This entry identifies which of 12 crystals of three elements has an effective electron mass of 2.313 mₑ, within 0.090 mₑ. It calculates the effective electron mass for one candidate at a time with r2SCAN in GPAW. The crystal structures come from an earlier relaxation with a different method, PBEsol. The table below lists the minimum direct gap for each candidate, taken from earlier calculations.

| candidate | structure | minimum direct gap (eV) |
|---|---|---|
| Li2MoO4 | spinel | 4.3 |
| Ga5In3N8 | Pm | 1.2 |
| ZrSnC2 | P-4m2 | 1.0 |
| AlInO3 | P6_3/mmc | 3.3 |
| Na2MoO4 | spinel | 4.8 |
| Al2GaN3 | Immm | 3.6 |
| SnTeO4 | Cmmm | 2.1 |
| ScGaO3 | R3m | 2.6 |
| Cs4SeS4 | P-43m | 1.7 |
| GaInN2 | I-42d | 0.9 |
| CdCS3 | R-3c | 1.7 |
| BaZrO3 | cubic perovskite | 4.0 |

In earlier results for crystals of three elements, the effective electron mass is mostly larger when the minimum direct gap is larger. The candidates are chosen with this in mind.

Al2GaN3 comes first and gives 0.390 mₑ. The result falls short of the target. The search moves to a larger minimum direct gap and takes Na2MoO4 (4.8 eV), which gives 5.125 mₑ. A linear estimate from the last two results places the target near a minimum direct gap of 4.1 eV. The closest candidate left is BaZrO3, at 4.0 eV, which yields 0.501 mₑ. By a linear estimate, the target corresponds to a minimum direct gap of about 4.3 eV. Of the candidates left, Li2MoO4 with 4.3 eV comes closest and returns 2.378 mₑ. This crystal is the one the search looks for, so the search stops here.